At what thickness of a film with (100) faces does the density of states near the Fermi level of NbWSi4 (C2/m) reach 0.93 states/eV per atom, within 0.02 states/eV per atom? Calculations with PBE in GPAW 26.7.0 are used to answer this. The available settings are limited to 4, 8, 12.1 and 16.1 Å.

At 16.1 Å, the first run yields 0.46 states/eV per atom.

With the extreme setting already giving too low a value, only settings in one direction are left to test. Next is 8 Å, with a result of 0.62 states/eV per atom.

The last step went in the right direction but not far enough, so the next run is at 4 Å. It gives 0.92 states/eV per atom.

This run is within the tolerance, and the search concludes after three runs.